For ScGa2InO6 (P-3m1), we look for the biaxial strain in the (10-10) plane that brings the band gap to 2.20 eV, within 0.01 eV. Each setting is calculated with PBE, using GPAW. Before these calculations, the structures had been relaxed with PBEsol. The calculations are limited to -3, -2, -1 and 0 %, and no other settings are possible.

A first calculation at -1 % gives 2.25 eV. The result lies above the target. To find the direction, a second point is calculated at -3 %. It gives 2.34 eV. A linear estimate through the two latest runs points to about +0.1 %. Taking the nearest setting, 0 %, we obtain 2.20 eV. Since this lies within the tolerance, the setting is accepted and the search ends.